### A target maximum zone-centre phonon frequency without LO shift: choosing among crystals of space group P6_222

To find which of 10 crystals of space group P6_222 has a maximum zone-centre phonon frequency without LO shift of 255.4 cm⁻¹, within 40.0 cm⁻¹, we run PBEsol calculations in the unnamed code on one candidate at a time. Each candidate's mean nearest-neighbour distance is known from earlier calculations and is shown below.

| candidate | mean nearest-neighbour distance (Å) |
|---|---|
| CO2 | 1.39 |
| TaAs2 | 2.78 |
| SiO2 | 1.62 |
| WSi2 | 2.56 |
| GeO2 | 1.74 |
| MoC2 | 2.12 |
| TaGe2 | 2.65 |
| WAs2 | 2.70 |
| MoPb2 | 2.95 |
| MoSi2 | 2.55 |

We can use a trend from earlier results: in crystals of space group P6_222, a larger mean nearest-neighbour distance usually comes with a lower maximum zone-centre phonon frequency without LO shift.

1. The calculation for TaAs2, the first candidate, gives 207.9 cm⁻¹.
2. This lies below the target. A crystal with a smaller mean nearest-neighbour distance comes next, namely WAs2 (2.70 Å), and the result is 236.6 cm⁻¹.

That matches 255.4 cm⁻¹ closely enough, and we have found our crystal.